**On the biaxial strain in the (010) plane required for a chosen maximum zone-centre phonon frequency without LO shift in SiSn (Fmmm)**

This search looks for the biaxial strain in the (010) plane at which the maximum zone-centre phonon frequency without LO shift of SiSn (Fmmm) equals 417.5 cm⁻¹, with a tolerance of 2.0 cm⁻¹. The calculations are done with PBEsol in VASP. Calculations are available only at -3.6, -2.4, -1.2 and 0 %.

A first calculation at -1.2 % yields 433.3 cm⁻¹. The value is above the target, but the direction of change is not yet known. At -2.4 %, a second run gives 449.4 cm⁻¹.

By a linear estimate from the two most recent runs, the target lies at about 0.0 %. At 0 %, the nearest available setting, the result is 417.3 cm⁻¹. With the target at 417.5 cm⁻¹, the result falls within the tolerance. The search therefore stops.